Here the question is at what biaxial strain in its plane the electron affinity of B2PN (single layer) comes to 3.09 eV within 0.02 eV, and it is answered by AM05 calculations run in SIESTA 5.4.2. Runs are restricted to -3, -1.5, 0, +1.5 and +3 %.

A value of 3.39 eV is obtained in the first run, at +3 %. The first run was made at one end of the available range, and its result was too high. Only settings on one side of it therefore remain, and the next run uses 0 %, which gives 3.24 eV.

Next, -3 % is chosen as the available setting nearest to -3.0 %, where a straight line through the last two results meets the target. It gives 3.09 eV. Since this is within the tolerance, no further runs are needed, and the search is complete after three runs.